Let us find, among 15 crystals that contain nickel, one whose shear modulus is 89 GPa within 3 GPa. We calculate the candidates one by one with SevenNet-0 in SevenNet.

Here is the volume per atom of each candidate, taken from earlier calculations.

```
candidate	volume per atom (Å³)
FeNi2Cu (P2/m)	11.223
CoNi8 (I4/mmm)	10.834
Fe2CoNiB2 (Cm)	8.882
Al5Ni4Cu (C2/m)	13.251
Ni2SiGe (Pmc2_1)	12.925
Fe2CoNi5 (Pmmm)	11.054
MnInNi2 (P4_2/mmc)	14.058
Al2NiPt (I4/mmm)	13.425
Hf4Ni4SiPb3 (P-43m)	18.968
NiRuSi4 (R-3m)	14.306
Ni3Ag2PdSn2 (Pm)	15.577
Ni2Mo (P6_3/mmc)	12.130
Al4Ni2IrRu (R-3m)	12.942
NiAu2Sn3 (R-3c)	21.667
InNi2Sb (P-6m2)	17.402
```

This trend holds for crystals that contain nickel in earlier results: a larger volume per atom mostly comes with a lower shear modulus. It helps us decide which candidate to try. First up is NiRuSi4, with a result of 3 GPa. Being below the target, the result points to a smaller volume per atom. For Fe2CoNiB2 (volume per atom 8.882 Å³), the calculation gave 87 GPa. This crystal fits the target, and the search is done.